The aim here is to find the pressure at which the lattice parameter c of NaS (P6_3/mmc) reaches 9.9508 Å, within 0.0400 Å. Calculations with SevenNet-l3i5 in SevenNet provide the answer. Because runs can only be performed at 0, 2, 4 and 6 GPa, the question comes down to choosing among these settings.

Starting at 4 GPa, the calculation returns 9.7131 Å. It is known that pressure usually shortens the lattice parameters. Since the value found so far is too low, the search shifts accordingly to 0 GPa, where the result is 10.3161 Å.

A linear estimate from the last two runs points to roughly 2.4 GPa, so the next run uses the nearest available setting, 2 GPa, and yields 9.9581 Å. The result sits close enough to the target to count as a hit, and the search finishes after three runs.